# Finding the share of Te replaced by Se that gives ZrTe (NiAs type) the density we want

So, for ZrTe (NiAs type): which share of Te replaced by Se brings its density to 7.489 g/cm³, to within 0.020 g/cm³? We'll work it out with BEEF-vdW, using VASP. Keep in mind that the choices are 0, 33.3, 50, 83.3 and 100 %. We can't do a run at any other setting.

At 33.3 %, the result is 7.308 g/cm³.
We're under the target. To see which way things go, we try 83.3 %, and that gives 7.074 g/cm³.
That step took us further off, so we switch sides and try 0 %. It gives 7.485 g/cm³.
That's within the tolerance of the target, so we can stop here.